We looked for the strain along [100] under uniaxial stress at which the transverse strain of EuGaO3 (C2/m) comes to -0.544 %, give or take 0.060 %. All runs were done with PBEsol in the unnamed plane-wave code. We only have calculations at -1.6, -0.8, +0.8 and +1.6 %, so those are the settings to choose from.

We start at -1.6 %, which gives 0.574 %. So far the result is too high. We know that a crystal that is stretched in one direction usually shrinks across it, so the search moves to -0.8 %. That run gives 0.286 %. Going by a straight line through the last two runs, the target should be at about +1.51 %. Running at the nearest setting, +1.6 %, gives -0.548 %. It is within the tolerance, so the search is done after three runs.